The aim is to find which of 16 crystals that contain magnesium has a band gap of 4.528 eV within 0.100 eV. Calculations with PBE0@PBE in GPAW treat the candidates one after the other. All calculations use structures that we first relax with PBE.

The following table gives the known mean atomic mass of each candidate.

| candidate | structure | mean atomic mass (u) |
|---|---|---|
| Mg4SiGe | R-3m | 33.0 |
| MgTe | zinc blende | 76.0 |
| MgZnHgTe3 | P3m1 | 112.2 |
| Mg2ZnO3 | Immm | 27.0 |
| MgCd3Te4 | P3m1 | 109.0 |
| Mg2Al2GaInO8 | Pm | 29.7 |
| MgZnO2 | Cm | 30.4 |
| KLaMgMoO6 | F-43m | 39.4 |
| MgZnCd2Te4 | Amm2 | 103.1 |
| MgCdS2 | R-3m | 50.2 |
| MgHgS2 | P3m1 | 72.3 |
| MgZnSiO4 | Imma | 26.0 |
| Mg4Te2SeS | Pm | 57.9 |
| MgZn3Cd3O7 | Cm | 47.8 |
| MgCd2HgTe4 | Amm2 | 120.0 |
| Mg3CdO4 | R-3m | 31.2 |

The choice of candidates follows a trend seen in earlier results for crystals that contain magnesium. In these, a higher mean atomic mass usually comes with a smaller band gap. MgZnSiO4 comes first, with a calculated band gap of 5.631 eV. The value exceeds the target. We therefore choose Mg4Te2SeS, whose mean atomic mass is higher at 57.9 u, and obtain 2.998 eV. From a straight line through the two most recent results, the target corresponds to a mean atomic mass of about 39.4 u. The closest remaining crystal is KLaMgMoO6 (39.4 u), with a result of 4.506 eV. The search ends with KLaMgMoO6, whose value of 4.506 eV matches 4.528 eV within the tolerance.